The biaxial strain in the (10-10) plane at which the density of Mg2Zn2CdO5 (R3m) reaches 4.60 g/cm³, within 0.01 g/cm³, was determined from PBE calculations performed with VASP. The available settings are restricted to 0, +0.75, +1.5 and +2.25 %.

A first run at 0 % gave 4.69 g/cm³. The value obtained so far was too high. Since stretching a crystal usually lowers its density, the search moved to +0.75 %, which gave 4.66 g/cm³. Linear estimation from the last two runs gives approximately +2.25 %. The calculation was therefore performed at +2.25 %, the nearest setting available, and gave 4.60 g/cm³. The target of 4.60 g/cm³ is thus met within the tolerance, and the search was concluded after three runs.